At which biaxial strain in the (0001) plane does the density of Rh2O3 (R-3c) come to 7.900 g/cm³, within 0.007 g/cm³? This was determined from PBEsol calculations in SIESTA. It should be kept in mind that calculations are possible at 0, +1, +2 and +3 % and at no other settings.

A first calculation was made at 0 %, giving 8.048 g/cm³. The value so far is too high. Since stretching a crystal usually lowers its density, the next run uses +2 %, which gives 7.945 g/cm³. A straight line through the last two runs reaches the target at about +2.9 %. The nearest available setting is +3 %, which gives 7.899 g/cm³. The result is close enough to the target of 7.900 g/cm³, and three runs were needed in total.